### Picking a crystal with a set density of states near the Fermi level from crystals that contain titanium

The question is which of 12 crystals that contain titanium has a density of states near the Fermi level of 0.167 states/eV per atom, within 0.040 states/eV per atom. The density of states near the Fermi level is calculated with PBE in Elk 10.4.9, one candidate at a time. All calculations start from structures already relaxed with PBEsol.

The mean atomic mass is already known for every candidate, as listed below.

| candidate | mean atomic mass (u) |
|---|---|
| Ti2PdPt (Pmm2) | 99.31 |
| TiAl (P4/mmm) | 37.42 |
| TiS (R-3m) | 39.96 |
| Ti3Sn (P6_3/mmc) | 65.58 |
| ZrTiN2 (P-6m2) | 41.78 |
| TiMoN (P3m1) | 52.61 |
| TiTa (P-3m1) | 114.41 |
| TiB2 (P6/mmm) | 23.16 |
| Ti2CN (P4/mmm) | 30.44 |
| TiNbAl2 (I4/mmm) | 48.68 |
| TiAlCu2 (P4mm) | 50.49 |
| HfTi2C3 (I4/mmm) | 51.71 |

The choice is guided by a trend seen in earlier results for crystals that contain titanium: a higher mean atomic mass mostly goes with a higher density of states near the Fermi level.

First up is TiS, which gives 0.796 states/eV per atom. To bring the value down, TiB2 is next, as its mean atomic mass is lower (23.16 u). The result is 0.131 states/eV per atom. Close enough: this is the crystal that was wanted.